Setting the share of N replaced by C so that HfWN2 (P-6m2) has the required density of states near the Fermi level

We seek the share of N replaced by C at which HfWN2 (P-6m2) has a density of states near the Fermi level of 0.56 states/eV per atom (tolerance 0.02 states/eV per atom). The density of states near the Fermi level is calculated with optB86b-vdW, using VASP 6.6.1. Structural relaxation had been carried out beforehand with LDA. The runs are restricted to 0, 33.3, 50, 83.3 and 100 %, and no other settings are available.

We start at 83.3 % and obtain 0.49 states/eV per atom. Since the result falls short of the target and one run gives no direction, we next try 33.3 % and obtain 0.32 states/eV per atom. Since the last step went the wrong way, 100 %, on the opposite side, is tried next, giving 0.56 states/eV per atom. The result agrees with the target of 0.56 states/eV per atom within the tolerance, so no further runs are needed.